# Search over strain along [100] under uniaxial stress for the mean nearest-neighbour distance of Ta3N5 (Cmcm)

The aim is the strain along [100] under uniaxial stress at which Ta3N5 (Cmcm) has a mean nearest-neighbour distance of 2.000 Å, within 0.001 Å. Runs with PET-OMAD-S in UPET are used to find it. The available settings are limited to -3, -1.5, 0, +1.5 and +3 %.

The search starts at 0 %, which gives 1.995 Å. It is known that stretching a crystal usually moves its atoms apart. The value so far being too low, +1.5 % was chosen next and gave 2.000 Å. This lies within the tolerance of the target, so the search ends.